Using PBE in VASP, we searched for the pressure at which InP (zinc blende) has a volume per atom of 23.746 Å³, within 0.100 Å³. Only 0, 2, 4 and 8 GPa are available as settings for the runs.

At 2 GPa, the result is 25.623 Å³.

The current result is too high. Because pressure lowers the volume per atom, the search moved to 8 GPa, which gave 23.797 Å³.

This lies within the tolerance, which ends the search after two runs.